## Tuning the minimum direct gap of ZrS2 (single layer) through the biaxial strain in its plane

For ZrS2 (single layer), we look for the biaxial strain in its plane that brings the minimum direct gap to 1.119 eV, allowing a tolerance of 0.010 eV. Each run is a PBE calculation in FLEUR MaX-R8.1. The crystal structures used here had been relaxed beforehand with PBEsol. For this question, results are available only for -1.5, 0, +1.5 and +3 %.

Our starting point is +3 %. There the result is 1.087 eV. Since the first run sat at an extreme setting and gave too low a value, only one direction is left to search. The next run used +1.5 %. It gave 1.137 eV. Since the neighbouring settings +1.5 % and +3 % give results on either side of the target of 1.119 eV, and both fall outside the tolerance, the search cannot succeed with the settings available. The nearer result belongs to +1.5 %, at 1.137 eV. Linear interpolation between the two suggests a setting of about +2.0 %.